**Finding the biaxial strain in the (001) plane that gives CaTi4Cu3O12 (Im-3) a chosen mean nearest-neighbour distance**

We look for the biaxial strain in the (001) plane that brings the mean nearest-neighbour distance of CaTi4Cu3O12 (Im-3) to 2.0114 Å within 0.0002 Å, using SevenNet-0 in SevenNet. Runs are possible at -0.75, 0, +0.75 and +1.5 %, and at no other setting.

The search begins at 0 %, which gives 2.0096 Å.

We know that stretching a crystal usually moves its atoms apart. With the current value too low, this points to +1.5 %, which yields 2.0115 Å.

The result meets the target 2.0114 Å within the tolerance, and we stop here after two runs.